Search over biaxial strain in the (001) plane for a target density in HfTa2Nb2C5 (Cm)

We have been determining, by calculation with PBEsol in the unnamed plane-wave code, which biaxial strain in the (001) plane gives HfTa2Nb2C5 (Cm) a density of 11.811 g/cm³ to within 0.020 g/cm³. Only the settings -0.8, 0, +0.8 and +1.6 % were available for runs, and no values between them have been computed.

The first run, at 0 %, gave 11.668 g/cm³. The value obtained so far was too low, and since stretching a crystal usually lowers its density, the search moved to −0.8 %, which gave 11.808 g/cm³. This lies within the tolerance, so the search ended here after two runs.